The aim is to identify which of 9 sheets that contain lead has an ionisation energy of 5.09 eV within 0.09 eV. Candidates are calculated one after another with PBE0@PBE in GPAW. The crystal structures used here had been relaxed beforehand with rev-vdW-DF2.

Earlier calculations provide the band gap for each candidate. These values are collected below.

| candidate | form | band gap (eV) |
|---|---|---|
| SnPbO2 | 4 layers | 2.064 |
| PbO | 3 layers | 3.187 |
| PbSeO3 | 2 layers | 5.149 |
| PbBr2 | single layer | 4.417 |
| MgPbO2 | 2 layers | 3.280 |
| PbHClO | single layer | 5.110 |
| Pb2TeSe | single layer | 1.831 |
| SnPbBr4 | single layer | 3.805 |
| PbSe | 2 layers | 2.202 |

Earlier results for sheets that contain lead show that those with a larger band gap mostly have a higher ionisation energy. This is used to guide the choice of candidates.

1. The calculation of PbHClO is carried out first and gives 7.02 eV.
2. This result is above the target, so a crystal with a smaller band gap is taken next: PbO, whose band gap is 3.187 eV. It gives 5.24 eV.
3. The last result exceeds the target. A candidate with a smaller band gap is therefore calculated: PbSe (2.202 eV), which yields 5.15 eV.

This crystal is therefore accepted as the one looked for, and the search is concluded.